# Which biaxial strain in the plane normal to [001] gives W (bcc) the wanted volume per atom

The task was to set the biaxial strain in the plane normal to [001] so that W (bcc) had a volume per atom of 16.24 Å³, within 0.02 Å³. Calculations with PBE in the unnamed plane-wave code answered it. The answer had to come from runs at 0, +0.5, +1.5 and +2 %. Those were the only settings allowed.

A first run at 0 % came out at 16.14 Å³.

Stretching a crystal usually gives it more volume. The value so far was too low, so this fixed the side to search. We ran +1.5 % and obtained 16.44 Å³.

A linear estimate put the target at about +0.50 %. The next run used +0.5 %, the nearest setting. Result: 16.24 Å³.

That met the tolerance. The search was over after three runs.

For reference, every run is listed below in the order it was made.

| strain (%) | volume per atom (Å³) |
|---|---|
| 0 | 16.14 |
| 1.5 | 16.44 |
| 0.5 | 16.24 |